Finding a crystal with a given band gap among crystals that contain indium

The question is which of 12 crystals that contain indium has a band gap of 1.82 eV within 0.08 eV. To answer it, we calculate the band gap with r2SCAN in VASP, taking the candidates one by one.

Each candidate's mean nearest-neighbour distance is already available from earlier calculations, and the table below sets these values out.

| candidate | structure | mean nearest-neighbour distance (Å) |
|---|---|---|
| InNiSb | half-Heusler | 2.695 |
| AlInCdO4 | Imma | 2.004 |
| InBi2BrO4 | P4/mmm | 2.392 |
| InBSbP | R3m | 2.198 |
| LuScAlInO6 | R3 | 1.997 |
| La4MgIn3Ag8 | Pm-3m | 3.106 |
| In3AsP2 | P3m1 | 2.570 |
| In4CuAg | I422 | 2.845 |
| In4CdP4Se | R3m | 2.554 |
| InCoAuBi | Pmn2_1 | 2.654 |
| Zn3GaInO6 | R3m | 1.986 |
| AlIn5As5P | Pm | 2.566 |

Among crystals that contain indium, a larger mean nearest-neighbour distance has mostly gone together with a smaller band gap in earlier results. We use this trend to decide which candidate to try next.

For the first candidate, InNiSb, the band gap comes to 0.00 eV.

As the last result is too low, we pick AlInCdO4, whose mean nearest-neighbour distance of 2.004 Å is smaller, and find 2.02 eV.

This is too high, so a crystal with a larger mean nearest-neighbour distance is chosen next: InBi2BrO4, with a mean nearest-neighbour distance of 2.392 Å. It gives 1.93 eV.

As the last result is too high, we pick In4CdP4Se, whose mean nearest-neighbour distance of 2.554 Å is larger, and find 0.87 eV.

So the search comes to an end without finding the crystal. If the guiding rule holds, its mean nearest-neighbour distance ought to lie between 2.392 Å and 2.554 Å, and the results gathered so far agree with that, but no candidate we have not yet tried has a mean nearest-neighbour distance in this range. The closest value we obtained was 1.93 eV, for InBi2BrO4.